The mean nearest-neighbour distance of TaBiSe4 (Cm) as a function of biaxial strain in the (100) plane, with a search for a target value

The question is which biaxial strain in the (100) plane brings the mean nearest-neighbour distance of TaBiSe4 (Cm) to 2.6316 Å within 0.0007 Å. I calculate this with PBE+D3(BJ) in VASP 6.6.1. I can give results for -1, 0, +1 and +2 % only, since these are the settings at which runs are possible.

I start at +2 %, which gives 2.6336 Å.

So far the result is too high, and stretching a crystal usually moves its atoms apart. I therefore tried +1 % next and got 2.6301 Å. I could not find a setting within the tolerance. +1 % and +2 % are adjacent settings whose results bracket 2.6316 Å, yet both miss it. +1 % comes closest, at 2.6301 Å. Interpolating linearly between them puts the target at about +1.4 %.